The study searches 12 crystals that contain carbon for one with a minimum direct gap of 1.6 eV, within 0.1 eV. We compute the minimum direct gap for one candidate after another, using PBE in GPAW. We take the crystal structures as relaxed with PBEsol and do not relax them again.

We start from the mean atomic mass, which the table gives for each candidate.

| candidate | structure | mean atomic mass (u) |
|---|---|---|
| ZrSi4C5 | I-4 | 26 |
| SrC2S2N2 | C2/c | 29 |
| ZrC | P6_3mc | 52 |
| ScAlTeC | R3m | 53 |
| TiC | P6_3mc | 30 |
| Sn3CO8 | R3m | 41 |
| TiSiC2 | Cm | 25 |
| TiSi4C5 | P3m1 | 22 |
| TiSi2C3 | P3m1 | 23 |
| CaP2C | R-3m | 29 |
| Si2CN4 | Aea2 | 18 |
| ZrSi4C5 | P3m1 | 26 |

Earlier results for crystals that contain carbon show that those with a higher mean atomic mass mostly have a smaller minimum direct gap. This guides the choice of candidates.

1. TiSi2C3 comes first and gives 1.2 eV.
2. Too low. The next candidate, Si2CN4, has a lower mean atomic mass (18 u) and yields 4.4 eV.
3. A linear estimate from the last two results suggests a mean atomic mass of about 22 u. Among those left, TiSi4C5 is nearest, at 22 u. Its result is 1.6 eV.

TiSi4C5 meets the target with 1.6 eV, after three runs.